Crystals of space group F-43m: finding a crystal by its Debye temperature

We have 13 crystals of space group F-43m. We want one whose Debye temperature is 203 K, give or take 10 K. Candidates are calculated one by one with PET-OMAD-S in UPET. We start from known values. Earlier calculations give the mean nearest-neighbour distance listed here for each candidate.

```
candidate	mean nearest-neighbour distance (Å)
TiAlIrRu	2.614
TiTaRuW	2.709
Al2AsP	2.396
Hf5GeN8	2.038
TaNbRuW	2.742
NbRuMo2	2.712
GeSn5N8	2.053
Na2AgSn	3.036
Li2AlPt	2.594
WTeS	2.525
Si7SnC8	1.903
HfTeS	2.644
In2AsP	2.573
```

For crystals of space group F-43m, earlier results link mean nearest-neighbour distance and Debye temperature. Where the mean nearest-neighbour distance is larger, the Debye temperature is mostly lower. That steers the search. We begin with TaNbRuW. It gives 347 K. A larger mean nearest-neighbour distance should bring the value down. So we try Na2AgSn, at 3.036 Å. The result is 209 K. This crystal meets the target of 203 K. The search is complete.